# Dependence of the mean nearest-neighbour distance of InP (zinc blende) on biaxial strain in the (001) plane

The target is a mean nearest-neighbour distance of 2.5225 Å ± 0.0020 Å for InP (zinc blende). The biaxial strain in the (001) plane is varied, and each setting is evaluated with PBEsol in VASP. Only the settings -3, -1.5, 0, +1.5 and +3 % can be used for the runs.

An initial calculation at +3 % resulted in 2.5686 Å. It is known that stretching a crystal usually moves its atoms apart. Because the current value is too high, 0 % was chosen next, and it yielded 2.5457 Å. Joining the last two results by a straight line puts the target at roughly −3.0 %. At −3 %, the nearest available setting, the result was 2.5236 Å. With 2.5236 Å at −3 %, the target is met, and the search ends after three runs.

The following table collects every run described in this section, ordered as they were made.

```
strain (%)	mean nearest-neighbour distance (Å)
3	2.5686
0	2.5457
-3	2.5236
```